Problem: which of 11 crystals that contain caesium has a band gap of 2.43 eV within 0.20 eV? The band gap is calculated one candidate at a time with PBE in Elk 10.4.9. Before the calculations reported here, each structure was relaxed using PBEsol. The mean atomic mass of each candidate is already known and is listed below.

```
candidate	mean atomic mass (u)
CsRbLiInCl6 (F-43m)	55.28
CsIF2 (R-3m)	74.45
Cs2PtH6 (Fm-3m)	51.88
CsCdI2Br (Pmmm)	115.80
CsYF4 (R-3m)	49.63
CsMgF3 (cubic perovskite)	42.84
Cs4SnS4 (P-43m)	86.51
CsF (rock salt)	75.95
Cs2HfTiBr6 (P-3m1)	97.16
Cs2LiInCl6 (Fm-3m)	60.03
Cs2SnCl6 (Fm-3m)	66.36
```

In earlier results for crystals that contain caesium, the band gap mostly falls as the mean atomic mass rises: a higher mean atomic mass goes with a smaller band gap. The candidates are chosen accordingly. The first candidate is CsCdI2Br, with a band gap of 1.41 eV. Too low. Next: Cs2HfTiBr6, with a lower mean atomic mass (97.16 u). Result: 0.00 eV. Contrary to the guide, Cs2HfTiBr6 moves the result away from the target. The mean atomic mass is therefore not the only factor, and the search goes on. Since the value lies below the target, CsIF2 is chosen for its lower mean atomic mass of 74.45 u. It yields 2.51 eV. This crystal is the one sought, and the search ends after three runs.